The aim is to find which of 10 crystals of three elements has a minimum direct gap of 1.1 eV, within 0.1 eV. The minimum direct gap is calculated for one candidate at a time with mBJ in VASP 6.6.1. The calculations used crystal structures that had been relaxed beforehand with PBE.

The mean atomic mass is already known for each candidate and is listed in the table below.

| candidate | structure | mean atomic mass (u) |
|---|---|---|
| Sc7InN8 | P2/m | 33.85 |
| ScNbO4 | P-4m2 | 33.64 |
| InPS3 | Immm | 48.39 |
| CdZnS2 | P3m1 | 60.48 |
| LiBiO3 | R-3 | 52.78 |
| HfSi3O8 | P-4 | 32.56 |
| GaAlP2 | P-4m2 | 39.66 |
| GeCO4 | C2 | 24.77 |
| Zn2SO4 | P2/c | 32.40 |
| Al3GaSb4 | R3m | 79.71 |

The choice was guided by earlier results for crystals of three elements, among which those with a higher mean atomic mass mostly have a smaller minimum direct gap.

The first candidate is CdZnS2, and its minimum direct gap comes out as 2.9 eV. The result is above the target, so we choose a crystal with a higher mean atomic mass, namely Al3GaSb4 (79.71 u). It gives 1.1 eV. This is within the tolerance, and the search ended after two runs with this crystal.